**Finding the thickness of a film with (001) faces at which SrO (rock salt) reaches a target band gap**

This section seeks the thickness of a film with (001) faces that brings the band gap of SrO (rock salt) to 2.39 eV, within 0.01 eV. The calculations are done with PBE in Quantum ESPRESSO 7.5. Only the settings 7.8, 10.4, 13 and 15.6 Å were available for the runs.

With 15.6 Å as the first setting, the result is 2.45 eV.

A value that is too high at an end of the range leaves just one direction to go. So the search moves to 13 Å. This run gives 2.44 eV.

Although the last step moved toward the target, it fell short, and 10.4 Å is tried next, giving 2.39 eV.

Reaching 2.39 eV at 10.4 Å, the run meets the target of 2.39 eV. The search took three runs.

For reference, every run discussed in this section is collected in the following table in chronological order.

```
thickness (Å)  band gap (eV)
15.6                    2.45
13                      2.44
10.4                    2.39
```